## The strain along [001] under uniaxial stress at which Cd2As2O7 (C2/m) reaches a target volume per atom

This section looks at the volume per atom of Cd2As2O7 (C2/m). We look for the strain along [001] under uniaxial stress where it equals 14.45 Å³, within 0.01 Å³. All runs use MACE-MPA-0 in MACE 0.3.16. Only the following settings are possible for the runs: -3.6, -2.4, -1.2 and 0 %.

The first result, at 0 %, is 14.53 Å³. The result was too high, so the setting had to change. From physics, stretching a crystal usually gives it more volume. This points to −2.4 %, which gave 14.45 Å³. That is close enough to the target of 14.45 Å³. The search stops here.